Here's the question. At what pressure does the minimum direct gap of TaVO5 (P2/m) reach 1.634 eV, within 0.006 eV? We answer it with LDA calculations in SIESTA 5.4.2. We can't pick any setting we like. We can run at 0, 5, 10 and 15 GPa, and only there.

First run: 0 GPa. Result: 1.558 eV.

Too low at the extreme setting. So we can drop that end and look only the other way. 10 GPa is next. The result is 1.631 eV. That is within the tolerance. We stop here.